I searched 13 crystals of the WC type for a Young's modulus of 151 GPa within 20 GPa. The Young's modulus of each candidate was computed individually with MACE-MPA-0 in MACE 0.3.16.

The formation energy of each candidate is known from earlier calculations and is listed in the following table.

```
candidate,formation energy (eV/atom)
TaC,-0.27
TmSc,0.03
CuIr,0.10
AlP,-0.16
CoCu,0.15
ErLu,0.00
WN,-0.26
NbC,-0.20
CoAg,0.45
TaN,-1.10
NbN,-1.09
CoRh,0.05
CoPt,-0.04
```

In earlier results for crystals of the WC type, those with a higher formation energy mostly had a lower Young's modulus. I relied on this when choosing the next candidate. I began with CoRh, which gave 299 GPa. The value was too high. CoAg has a higher formation energy (0.45 eV/atom) and gave 127 GPa. The value was too low. CoCu has a lower formation energy (0.15 eV/atom) and gave 158 GPa. Its value matches the target of 151 GPa within the tolerance, so this is the crystal I was looking for.